A search through crystals of four elements for a wanted band gap

The question in this part is which of 9 crystals of four elements has a band gap of 3.68 eV, within 0.10 eV, where the band gap is calculated for one candidate at a time with RPBE in GPAW. For the structures, I used geometries that had been relaxed earlier with PBE.

The table below lists the known mean atomic mass of all the candidates.

```
candidate            mean atomic mass (u)
VCo2NiSi2 (Pmn2_1)                  47.28
LiTlSnP2 (P-4m2)                    78.40
AlGa2InO6 (Cm)                      37.72
Cd4SiSnO8 (F-43m)                   51.74
NaLaZr2O6 (Pmm2)                    44.03
HfTiNi2Sn2 (Pmn2_1)                 96.86
Al5GaAs4P2 (Cm)                     47.19
LiTlSnSb2 (P-4m2)                  114.71
Mg4NbAlO8 (I-4)                     24.65
```

The choice of candidates was guided by earlier results for crystals of four elements, which show that those with a higher mean atomic mass mostly have a smaller band gap.

The first candidate is LiTlSnSb2, whose band gap comes out as 0.00 eV.

As this is too low, a crystal with a lower mean atomic mass was needed, so NaLaZr2O6 (mean atomic mass of 44.03 u) came next and gave 3.54 eV.

From a linear estimate based on the last two results, the target lies at a mean atomic mass of about 41.23 u. I therefore chose AlGa2InO6, the nearest remaining candidate with 37.72 u, which gives 2.15 eV.

Contrary to the rule of thumb, the result for AlGa2InO6 went away from the target, showing that the mean atomic mass is not all that counts, and so the search carries on. Because the last result is too low, Mg4NbAlO8 was taken next, as its mean atomic mass of 24.65 u is lower, and the calculation gives 3.67 eV.

This is close enough to the target of 3.68 eV, so this crystal is the one that was sought, found after four runs.